**Finding the biaxial strain in the (111) plane that gives ZrCr2 (cubic Laves) the density I want**

To find the biaxial strain in the (111) plane at which ZrCr2 (cubic Laves) has a density of 7.243 g/cm³ (within 0.010 g/cm³), I ran a series of PET-OMAD-S calculations with UPET. We can run the calculation at -1.5, 0, +1.5 and +3 % and at no other setting.

The first run, at 0 %, gives 7.404 g/cm³. At this point the result is too high. We know that stretching a crystal usually lowers its density, so the search moves to +1.5 %, and that run gives 7.336 g/cm³.

Following a linear estimate based on the last two runs, the target lies near +3.6 %. The nearest available choice, +3 %, gives 7.248 g/cm³. This is close enough to the target of 7.243 g/cm³, and the search ends after three runs.